## Selection among crystals of space group P3m1 by effective electron mass

One of 13 crystals of space group P3m1 is to be identified whose effective electron mass comes to 0.179 mₑ, within 0.010 mₑ. The candidates are calculated in turn with PBEsol in GPAW. Before these calculations, the structures were relaxed with r2SCAN. For each candidate, the table below gives the band gap obtained in previous calculations.

<table>
<tr><th>candidate</th><th>band gap (eV)</th></tr>
<tr><td>Zn2TeSe</td><td>0.4</td></tr>
<tr><td>Si2GeSnO8</td><td>3.1</td></tr>
<tr><td>CdPbTe2</td><td>0.8</td></tr>
<tr><td>Zn2BeSeS2</td><td>1.9</td></tr>
<tr><td>BeCd2Se3</td><td>0.8</td></tr>
<tr><td>GaInN2</td><td>0.3</td></tr>
<tr><td>Zn2BeS3</td><td>2.7</td></tr>
<tr><td>ZnCd2HgS4</td><td>0.6</td></tr>
<tr><td>MgCd3Te2Se2</td><td>0.4</td></tr>
<tr><td>ScInN2</td><td>1.4</td></tr>
<tr><td>BeCd2SeS2</td><td>0.8</td></tr>
<tr><td>CdPbSe2</td><td>0.9</td></tr>
<tr><td>Cd2PbSe3</td><td>0.8</td></tr>
</table>

Among crystals of space group P3m1, a larger band gap has mostly gone with a larger effective electron mass in earlier results, and the choice is made accordingly.

1. For Zn2BeS3, the first candidate, the calculation gives 0.209 mₑ.
2. Too high a result calls for a smaller band gap. The candidate Zn2BeSeS2, at 1.9 eV, gives 0.179 mₑ.

The crystal sought has thereby been found, after two runs in total.